# Finding the biaxial strain in the (001) plane that gives RhBi2 (P2_1/c) the wanted mean nearest-neighbour distance

I want to find the biaxial strain in the (001) plane at which RhBi2 (P2_1/c) has a mean nearest-neighbour distance of 2.695 Å, to within 0.003 Å. The runs use PBEsol in VASP 6.6.1. The setup allows runs at -3, -1.5, 0, +1.5 and +3 %, with no settings in between or beyond these.

The first run, at -1.5 %, gives 2.680 Å. The value so far is too low. Since stretching a crystal usually moves its atoms apart, the next run moves to +1.5 %, which gives 2.714 Å. From the last two runs, a linear estimate gives -0.2 %. The closest setting available is 0 %, and it gives 2.696 Å. This lies within the tolerance of the target, so the search ends here.

The table below lists all runs described above, in the order in which they were made.

```
strain (%)  mean nearest-neighbour distance (Å)
-1.5                                      2.680
1.5                                       2.714
0                                         2.696
```